Among 10 crystals that contain fluorine, we looked for one with a mean nearest-neighbour distance of 1.169 Å, allowing 0.040 Å, and evaluated the candidates one by one with PET-OMAD-S in UPET 0.3.1.

The table gives the known mean atomic mass of every candidate.

```
candidate,structure,mean atomic mass (u)
SrZnSbF,P4/nmm,73.44
H4NF,P6_3mc,6.17
Na2LiScF6,Fm-3m,21.19
Ba3In2O5F2,I4/mmm,63.30
Li4ClF3,Pm-3m,15.03
TlPF6,R-3m,43.67
Rb4Cl3F,Pm-3m,58.40
NaTl2RhF6,Fm-3m,64.86
Ca3PbF8,Pm-3m,39.95
PH4F,P6_3mc,9.00
```

In earlier results for crystals that contain fluorine, the mean nearest-neighbour distance was mostly larger where the mean atomic mass was higher. The search uses this as a guide.

1. A first calculation for Na2LiScF6 yields a mean nearest-neighbour distance of 2.137 Å.
2. Too high, so a lower mean atomic mass was needed next. H4NF, with a mean atomic mass of 6.17 u, yields 1.152 Å.

This is within the tolerance, so the crystal sought has been found after two runs.